## Setting the ionisation energy of CuTe2Cl (single layer) by means of biaxial strain in its plane

Runs with PBEsol in GPAW are used to find the biaxial strain in its plane at which CuTe2Cl (single layer) reaches an ionisation energy of 5.282 eV. A deviation of up to 0.010 eV is accepted. Calculations are available only at 0, +1.2, +2.4 and +3.6 %.

Run 1 is at 0 % and gives 5.065 eV. The first run used an extreme setting. Its value was too low. Only settings on one side remain. The next run uses +2.4 %. It gives 5.207 eV. The straight line through the last two points gives +3.7 %. The nearest possible setting is +3.6 %. There the value is 5.278 eV. This value is close enough to the target. The search is complete.

The following table repeats the runs from the text. Their order matches the order in which they were made.

```
strain (%)  ionisation energy (eV)
0                            5.065
2.4                          5.207
3.6                          5.278
```